GaInS2 (P6_3mc): finding the biaxial strain in the (0001) plane for a given density

Problem: at which biaxial strain in the (0001) plane does the density of GaInS2 (P6_3mc) reach 4.43 g/cm³, to within 0.01 g/cm³? This is answered by calculations with PET-MAD-S 1.6+D3(BJ) in UPET. The runs are restricted to -1.5, 0, +1.5 and +3 %, and no other settings are available.

The first run, at 0 %, gives 4.34 g/cm³.
The value so far is too low. Since stretching a crystal usually lowers its density, the next setting to try is −1.5 %, which gives 4.43 g/cm³.
The result agrees with the target of 4.43 g/cm³ within the tolerance, so no further runs are needed.